**Reaching a target uniaxial stress in ZnO (wurtzite) by adjusting the strain along [1-100] under uniaxial stress**

We seek the strain along [1-100] under uniaxial stress at which ZnO (wurtzite) has a uniaxial stress of 0.95 GPa, to within 0.20 GPa. The answer comes from r2SCAN+D3(BJ)-ATM calculations run in the unnamed plane-wave code. No settings other than -1.6, -0.8, +0.8 and +1.6 % can be run.

Starting at −0.8 %, the calculation returns −0.92 GPa. Because more stretching needs more tensile stress, the search can respond to a value that is too low in a definite way. It continues with +0.8 %. That run gives 0.95 GPa. This result is within the tolerance. No further run is needed.